To find the biaxial strain in the (10-10) plane for which the bulk modulus of SiGe (P-6m2) is 95.0 GPa (within 1.0 GPa), I ran a series of PBEsol calculations in Quantum ESPRESSO 7.5. Only -3.6, -2.4, -1.2 and 0 % can be used as settings.

I started at 0 %, which gives 81.2 GPa.

The value from the first run, taken at an end of the range, was too low. The settings left to try all lie on the same side of it. Of these, -1.2 % is next, with a result of 88.1 GPa.

A linear estimate from the last two points gives about -2.4 %, so I chose the nearest available setting, -2.4 %. This yields 94.6 GPa.

That is close enough to the target of 95.0 GPa, and no further runs were needed.